Calculations with PBEsol, run in the unnamed code, are used here to find the biaxial strain in the (001) plane that brings the strain normal to the plane of Ba2ZrTiO6 (Amm2) to 1.1 % within 0.2 %. Not every setting is open to calculation. Runs can be carried out at -3, -1.5, +1.5 and +3 % only.

A first calculation is made at +1.5 %. It returns -1.0 %. The result so far is too low, and physics points the way: a crystal that is stretched in a plane usually gets thinner across it. Moving accordingly to -3 % gives 2.3 %. Drawing a straight line through the last two results points to roughly -1.4 %. The closest setting on offer, -1.5 %, yields 1.1 %. Close enough: the search is complete.

The table that follows gathers every run in this search, from first to last.

```
strain (%)	normal strain (%)
1.5	-1.0
-3	2.3
-1.5	1.1
```